**Exercise: screening crystals of space group C2/m that contain oxygen for a chosen bulk modulus**

Which of 11 crystals of space group C2/m that contain oxygen has a bulk modulus of 177 GPa, within 4 GPa? I calculate the bulk modulus with rigid-ion Morse in LAMMPS 22 Jul 2025, one candidate at a time.

Here is the mean nearest-neighbour distance of each candidate, as known from previous calculations.

| candidate | mean nearest-neighbour distance (Å) |
|---|---|
| Al4SiO8 | 1.73 |
| Ti2SiGeO8 | 1.87 |
| Al4GeO8 | 1.76 |
| Mg4Zn3O7 | 2.10 |
| Al4SnO8 | 1.79 |
| Ca2ZrTiO6 | 2.05 |
| Sr4GeSnO8 | 2.11 |
| SrCa4O5 | 2.39 |
| SiSn3O8 | 1.92 |
| Mg2Zn2SiSnO8 | 1.91 |
| Li2TiCoO4 | 2.00 |

To pick candidates, I rely on what earlier results show for crystals of space group C2/m that contain oxygen: those with a larger mean nearest-neighbour distance mostly have a lower bulk modulus.

I begin the search with SiSn3O8 and obtain 233 GPa. This is too high, so I take a crystal with a larger mean nearest-neighbour distance next: Mg4Zn3O7, whose mean nearest-neighbour distance is 2.10 Å. It gives 177 GPa. This is the crystal I was looking for, so the search ends after two runs.